Searching crystals that contain copper for a chosen bulk modulus

Which of 11 crystals that contain copper has a bulk modulus of 288.59 GPa, within 8.00 GPa? To find out, the bulk modulus is calculated with PBEsol in the unnamed plane-wave code, one candidate at a time.

The table shows the formation energy for every candidate, taken from earlier calculations.

| candidate | structure | formation energy (eV/atom) |
|---|---|---|
| TiAlCuRh | F-43m | −0.6261 |
| Al3Cu | C2/m | −0.0518 |
| CuRuMo2 | Cmmm | 0.1457 |
| In2CuAg | Pmm2 | 0.1048 |
| GaCuTe2 | I4_1/amd | −0.0836 |
| TaAl6Cu | P4/mmm | −0.1024 |
| Sr2Cu2SeSF2 | P4mm | −2.0920 |
| Cu3Ir | P6_3/mmc | 0.1688 |
| Al6CoNiCu2 | P3m1 | −0.4305 |
| ThNaCuS3 | Cmcm | −1.4199 |
| CuIr2 | I4/mcm | 0.4338 |

Among crystals that contain copper, a higher formation energy has mostly gone with a higher bulk modulus in earlier results, and the search uses this to pick candidates.

First up is Sr2Cu2SeSF2, which gives 71.27 GPa. The result lies below the target. We move to a crystal with a higher formation energy, TaAl6Cu (−0.1024 eV/atom), and get 113.39 GPa. Since the result is too low, the search turns to CuIr2, whose formation energy is higher at 0.4338 eV/atom. Its result is 283.80 GPa. This is the crystal the search was looking for, found after three runs.